The task is to find the thickness of a film with (100) faces at which the density of states near the Fermi level of FeCo8 (I4/mmm) reaches 1.10 states/eV per atom, within 0.01 states/eV per atom. Each run is a PBEsol calculation in the unnamed code. Only the settings 3.7, 7.4, 11.1 and 14.8 Å are supported for runs.

The initial run is made at 3.7 Å and gives 1.56 states/eV per atom. With the first run at an end of the range and its value too high, only one direction is left to explore. The workflow continues with 11.1 Å: 1.13 states/eV per atom. The direction was right, the step too small. Continuing to 14.8 Å gives 1.10 states/eV per atom. This is within the tolerance of the target, and the search ends after three runs.